## Biaxial strain in the (0001) plane required for a target strain normal to the plane in CsPbCl3 (R3m)

We want to find the biaxial strain in the (0001) plane that brings the strain normal to the plane of CsPbCl3 (R3m) to -1.07 %, within 0.20 %. The strain normal to the plane is calculated with PBEsol, using VASP. The available settings are limited to -1, -0.5, +0.5 and +1 %, and no runs are possible between or beyond them.

A first run at -1 % gives 2.14 %.

With the result too high, the choice of the next setting follows from the fact that a crystal that is stretched in a plane usually gets thinner across it. Running +0.5 % gives -0.72 %.

That step was in the right direction but too short. We go further, to +1 %, which gives -1.49 %.

The search ends without a setting inside the tolerance. Settings +0.5 % and +1 % are neighbours, and their results bracket -1.07 % without either falling within range. Of the two, +0.5 % comes closest with -0.72 %. Interpolating linearly between them puts the target at about +0.73 %.